**On the choice of share of Se replaced by S that gives KLiSe (P4/nmm) a desired transverse speed of sound**

The question here is at which share of Se replaced by S the transverse speed of sound of KLiSe (P4/nmm) reaches 2.841 km/s, within 0.030 km/s, and calculations with PBEsol in VASP are used to answer it. Only the settings 0, 25, 50, 75 and 100 % are open to calculation, which means that the value in question has to be located within this fixed set.

At 25 %, the starting point, the result is 2.494 km/s. Being too low, this calls for a change of setting, but its direction cannot be told from one run. A second run at 75 % gives 2.827 km/s. This lies within the tolerance, and the search ends here.